We look for the share of Sb replaced by P that gives Al2InBSb4 (Pmm2) a lattice parameter c of 5.598 Å, to within 0.030 Å, using PBEsol in VASP. The setup allows runs at 0, 25, 50, 75 and 100 % and at no other settings.

First run at 100 %: 5.364 Å. Since the first run already uses an extreme setting and its value is too low, the search can only move one way. 75 % is next and gives 5.587 Å. This meets the target of 5.598 Å, so no further runs are needed.